Among 9 crystals of three elements, we look for a density of 5.4 g/cm³ within 0.2 g/cm³, calculating one candidate after another with PBE in VASP. The table below lists the mean atomic mass of each candidate, which is already known:

| candidate | structure | mean atomic mass (u) |
|---|---|---|
| Na2HgH4 | F-43m | 36 |
| TaGaMo3 | P6_3/mmc | 108 |
| BeCdS4 | C2 | 42 |
| La3YO2 | P4/mmm | 90 |
| ZrTaN | P4/nmm | 95 |
| NbAl2N3 | P-6m2 | 31 |
| Si2Bi2Se | P6/mmm | 111 |
| Na2V2Te3 | P4/mmm | 76 |
| MgNb2O4 | P-6m2 | 39 |

Candidates are chosen using a trend seen in earlier results for crystals of three elements. Those with a higher mean atomic mass mostly show a higher density. We begin with Na2V2Te3, which gives 4.4 g/cm³. Too low. The next choice is ZrTaN, whose mean atomic mass of 95 u is higher, and its result is 10.8 g/cm³. This is too high, so the next candidate has a lower mean atomic mass: La3YO2, with 90 u. It gives 6.7 g/cm³. The search ends without a match. From the results so far and the rule that guided the search, the wanted crystal should have a mean atomic mass between 76 u and 90 u, but none of the untried candidates lies in that range. The closest result was that of Na2V2Te3, at 4.4 g/cm³.